Using SevenNet-0+D3(BJ) in SevenNet 0.13.0, we look for the biaxial strain in the (001) plane at which Rb2K3Cl5 (C2/m) reaches a volume per atom of 27.851 Å³, allowing 0.050 Å³ either way. Only a fixed set of settings is available for runs, namely -2, -1, 0, +1 and +2 %.

Our first run is at 0 %, with a result of 28.203 Å³. So far the result is too high. The physics helps here: stretching a crystal usually gives it more volume. Following that, we go to −1 %, which gives 27.980 Å³. The last two runs, joined by a straight line, point to about −1.6 %. So we take −2 %, the closest available setting, which gives 27.857 Å³. With that, the result is inside the tolerance and no further runs are needed.